## A screen of crystals that contain lanthanum by density of states near the Fermi level

The target is a density of states near the Fermi level of 1.055 states/eV per atom, within 0.030 states/eV per atom. There are 11 crystals that contain lanthanum to choose from. Candidates are calculated one by one, using PBE in CP2K. A separate method was used for the structures. They were relaxed with PBEsol first. The table lists the mean atomic mass of each candidate. These values are already known.

```
candidate   structure  mean atomic mass (u)
LaIrP          I4_1md                120.70
La2GaFeO6      P4/mmm                 49.94
KLaHfBiO6       F-43m                 66.15
La2ScRuO6        I4/m                 51.98
LaMnZn2        P4/mmm                 81.15
LaAl2Pd2       P4/nmm                 81.14
LaNi5          P6/mmm                 72.06
LaTaGe2O6      P4/mmm                 56.11
LaVMo2           P2/m                 95.44
LaCu2Si2       I4/mmm                 64.43
La2Sc2SiPb       I4mm                100.50
```

The choice is guided by earlier results. In crystals that contain lanthanum, the mean atomic mass and the density of states near the Fermi level mostly rise together. A higher mean atomic mass points to a higher density of states near the Fermi level.

The first candidate is LaAl2Pd2. Its density of states near the Fermi level comes out at 0.761 states/eV per atom.

The result is below the target. A crystal with a higher mean atomic mass is needed. La2Sc2SiPb has a mean atomic mass of 100.50 u, and it gives 1.373 states/eV per atom.

A straight line through the last two results puts the target at a mean atomic mass of about 90.44 u. Among the crystals left, LaVMo2 comes nearest, at 95.44 u. It gives 1.058 states/eV per atom.

The value lies within the tolerance. The crystal we wanted has been found.